### Biaxial strain in the (0001) plane as a means of fixing the volume per atom of MoN (P6_3/mmc)

For MoN (P6_3/mmc), the biaxial strain in the (0001) plane is sought that gives a volume per atom of 9.780 Å³, with a tolerance of 0.030 Å³. All runs use MACE-MPA-0 in MACE 0.3.16. The protocol allows calculations at -2, -1, 0, +1 and +2 % and at no intermediate or further settings.

An initial run at 0 % returns 9.935 Å³. At this stage the result is too high, and stretching a crystal usually gives it more volume. Setting -2 % is therefore run next. It gives 9.655 Å³. Estimate (straight line through the last two runs): about -1.1 %. Next run at -1 %, nearest available. Result: 9.794 Å³. With this result inside the tolerance, the search is concluded.